The target is a mean nearest-neighbour distance of 2.4707 Å for GaInAsP (I2_12_12_1), with a tolerance of 0.0003 Å. We vary the share of Ga replaced by Al and compute each setting with PET-OMat-S in UPET. We restrict the calculations to the settings 0, 25, 50, 75 and 100 %, since the setup admits no others.

At 50 %, the first calculation yields 2.4720 Å. We are above the target and do not yet know the direction, so we probe 100 %. The result is 2.4699 Å. A straight line through the two latest runs points to about 81 %. The closest available setting, 75 %, returns 2.4707 Å. The value falls within the tolerance. We stop the search.